Goal: find which of 11 crystals of two elements has a minimum optical phonon frequency of 69.34 cm⁻¹, within 6.00 cm⁻¹. The minimum optical phonon frequency is calculated for one candidate at a time with PBEsol in SIESTA 5.4.2.

The candidates, with volume per atom as known from earlier calculations:

\begin{tabular}{lr}
\hline
candidate & volume per atom (Å³) \\
\hline
AuHg (NiAs type) & 22.392 \\
NiO (P4\_2/mmc) & 9.632 \\
TiAl3 (Cu3Au type) & 15.477 \\
TaNb (P4/mmm) & 17.987 \\
ScGa3 (Cu3Au type) & 16.781 \\
Ge3N4 (I-43d) & 11.453 \\
Ni3Si (Cu3Au type) & 10.445 \\
Ge3C (P-4m2) & 17.207 \\
ZnIn2 (fluorite) & 23.053 \\
BN (wurtzite) & 5.942 \\
Zn2Pt (antifluorite) & 16.816 \\
\hline
\end{tabular}

For crystals of two elements, earlier calculations found a lower minimum optical phonon frequency mostly where the volume per atom is larger. The next candidate is picked on that basis.

Ni3Si is calculated first and gives 202.39 cm⁻¹.

Since the value is too high, Zn2Pt is tried next for its larger volume per atom of 16.816 Å³. It gives 159.89 cm⁻¹.

That is too high, so the next candidate should have a larger volume per atom: AuHg, with 22.392 Å³, which gives 67.67 cm⁻¹.

Close enough to 69.34 cm⁻¹, so this crystal is the one looked for.